Which of 10 crystals that contain lanthanum has a mean nearest-neighbour distance of 2.22 Å within 0.04 Å? Candidates are calculated one after the other with PBE in VASP. The table below gives the mean atomic mass for each candidate.

| candidate | structure | mean atomic mass (u) |
|---|---|---|
| LaTiO3 | I4/mcm | 47 |
| LaAl2BiO6 | P4/nbm | 50 |
| LaTiO3 | P3m1 | 47 |
| SrLaTlWO6 | F-43m | 71 |
| RbLaHf2O6 | P4/mmm | 68 |
| LaAl3Hg | I4mm | 84 |
| LaAg | CsCl type | 123 |
| LaLu2AlO6 | Amm2 | 61 |
| LaAsO4 | Cmc2_1 | 46 |
| La3GaBr3 | Pm-3m | 104 |

Among crystals that contain lanthanum, a higher mean atomic mass has mostly been found together with a larger mean nearest-neighbour distance in earlier results. This trend is used to select candidates.

1. First run: LaTiO3 (P3m1), with a mean nearest-neighbour distance of 2.17 Å.
2. Too low. Moving to a higher mean atomic mass, the next run is LaLu2AlO6 (mean atomic mass 61 u), with a result of 2.11 Å.
3. LaLu2AlO6 moved the result away from the target. The mean atomic mass is evidently an incomplete guide, and the search continues. Since the value is below the target, RbLaHf2O6 is chosen next for its higher mean atomic mass of 68 u. It yields 2.23 Å.

The crystal therefore matches the target, and no further candidates are needed.